At which biaxial strain in the (11-20) plane does the mean nearest-neighbour distance of NbN (NiAs type) come to 2.1857 Å? The tolerance is 0.0030 Å. Runs are done with PBE in CP2K 2026.2. Calculations can be done for -3, -2, -1 and 0 % and for no other settings.

The search starts at −1 %, which gives 2.2038 Å. Current value: too high. Since stretching a crystal usually moves its atoms apart, the search moves toward −3 %. The run at −3 % gives 2.1691 Å. Drawing a straight line through the two latest runs points to about −2.0 %. So the next run is at −2 %, which gives 2.1859 Å. This lies within the tolerance. The search ends.

Each run from the steps above is listed here. The order is the order of the runs.

```json
[
  {"strain (%)": -1, "mean nearest-neighbour distance (Å)": 2.2038},
  {"strain (%)": -3, "mean nearest-neighbour distance (Å)": 2.1691},
  {"strain (%)": -2, "mean nearest-neighbour distance (Å)": 2.1859}
]
```